Search for the biaxial strain in the (0001) plane that gives GaAlAs2 (P3m1) the wanted band gap

For GaAlAs2 (P3m1), the biaxial strain in the (0001) plane was sought at which the calculated band gap equals 0.849 eV within 0.009 eV. All runs used PBEsol in GPAW 26.7.0. At -2.4, -1.6, -0.8 and 0 %, and at no other setting, runs could be performed.

The first run, at 0 %, gives 0.707 eV. The first run was made at one end of the available range, and its result was too low. Only settings on one side of it therefore remain, and the next run uses -1.6 %, which gives 0.850 eV. Since this is within the tolerance, no further runs are needed, and the search is complete after two runs. To obtain 0.849 eV exactly, interpolation between the runs suggests a setting of about -1.589 %.